Here the task is to find the biaxial strain in the (001) plane that brings the volume per atom of ZrTi2N3 (I4/mmm) to 10.561 Å³, with a tolerance of 0.030 Å³. The runs are done with PBE in CP2K. Keep in mind that the only settings I am able to compute are -2, -1, 0, +1 and +2 %.

My first calculation is at -2 %. It gives 10.255 Å³. I have a value that is too low. Because stretching a crystal usually gives it more volume, the next setting to try is -1 %, and it yields 10.416 Å³. From a straight line through the two latest points I estimate about -0.1 %. So I run at 0 %, the nearest setting available, and find 10.578 Å³. This is near enough to 10.561 Å³, and the search is finished.